### Finding the biaxial strain in its plane that gives HfPtSe2S2 (single layer) a chosen band gap

At what biaxial strain in its plane does the band gap of HfPtSe2S2 (single layer) reach 0.963 eV, to within 0.020 eV? We answer this with calculations using r2SCAN in GPAW. The set of available settings is limited to 0, +0.8, +1.6 and +3.2 %.

The first calculation is made at +1.6 % and gives 0.911 eV. This lies below the target, and one point alone does not tell us which way to move. At +0.8 % we obtain 0.870 eV.

From a straight line through the two most recent points, the target lies near +2.61 %. At +3.2 %, the nearest available setting, the result is 0.996 eV. The target of 0.963 eV lies between the results for +1.6 % and +3.2 %, which are neighbouring settings, but neither result falls within the tolerance. The closer of the two is +3.2 %, with 0.996 eV. A straight line between the two results would reach the target at about +2.58 %.

Below is a summary of all the runs, kept in the order in which they were made.

```
strain (%),band gap (eV)
1.6,0.911
0.8,0.870
3.2,0.996
```